This search looks for the strain along [001] under uniaxial stress that brings the transverse strain of Au3Pd (I4/mmm) to -0.4 % within 0.1 %, using UPET with PET-OMat-S. Calculations are possible at -1.5, -0.75, +0.75 and +1.5 %, and at no other settings.

Our first setting is -1.5 %, which gives 0.7 %.

So far the value is too high, and a crystal that is stretched in one direction usually shrinks across it. That points to +0.75 % as the next setting, and it gives -0.4 %. That is close enough to -0.4 %, and the search ends after two runs.